## Worked solution: a target longitudinal speed of sound among crystals that contain gallium

The task is to pick from 11 crystals that contain gallium one whose longitudinal speed of sound is 5.296 km/s, to within 0.100 km/s. I run HSE06 calculations in the unnamed code for one candidate after another. Earlier calculations give the mean nearest-neighbour distance of each candidate, as listed below.

| candidate | structure | mean nearest-neighbour distance (Å) |
|---|---|---|
| BaMgGa3 | I-4m2 | 2.8504 |
| GaFeCo2 | Heusler | 2.4963 |
| Mg2GaAgSe4 | I-42m | 2.4904 |
| ZnGa2SiAs4 | I-42m | 2.4028 |
| GaNi5P | P4/mmm | 2.2949 |
| Ga2SiS | I-42d | 2.4004 |
| GaN | rock salt | 2.1045 |
| LiGa2AgSe4 | I-4 | 2.4680 |
| ZnGaCuS3 | Cm | 2.2861 |
| AlGa2Co2 | P-3m1 | 2.3955 |
| Ba3GaO | Pm-3m | 2.9452 |

In earlier results for crystals that contain gallium, the longitudinal speed of sound is mostly lower when the mean nearest-neighbour distance is larger. This tells me which candidate to try.

1. First I calculate ZnGaCuS3: 5.402 km/s.
2. The value is too high, so the next candidate is GaNi5P, with a larger mean nearest-neighbour distance of 2.2949 Å. It yields 6.351 km/s.
3. This is against the rule of thumb: GaNi5P lies further from the target. Other factors besides the mean nearest-neighbour distance matter, so I keep searching. To bring the value down I need a larger mean nearest-neighbour distance, so I calculate Mg2GaAgSe4 (2.4904 Å) and find 4.154 km/s.
4. The straight line through the last two results crosses the target at a mean nearest-neighbour distance of about 2.3888 Å. I therefore calculate AlGa2Co2 (2.3955 Å), which gives 5.982 km/s.
5. A linear estimate from the last two results gives a mean nearest-neighbour distance of about 2.4311 Å. The closest remaining candidate is ZnGa2SiAs4 (2.4028 Å), which yields 5.255 km/s.

The result is within the tolerance, so this is the crystal I wanted.